**Tuning the transverse speed of sound of PbTiO3 (P4mm) by pressure**

For PbTiO3 (P4mm), which pressure gives a transverse speed of sound of 3.260 km/s, within 0.090 km/s? Each run is a PET-OMAD-S calculation in UPET. Runs can be made only at 0, 5, 10 and 20 GPa. Settings in between cannot be run.

A first calculation at 10 GPa yields 3.007 km/s.

Too low. A single run cannot tell which way to go. The next run is at 20 GPa: 3.462 km/s.

The target of 3.260 km/s sits between two neighbouring settings, 10 GPa and 20 GPa. Neither result is within the tolerance. The best available choice is 20 GPa, which gives 3.462 km/s. A linear estimate places the target at about 15.6 GPa.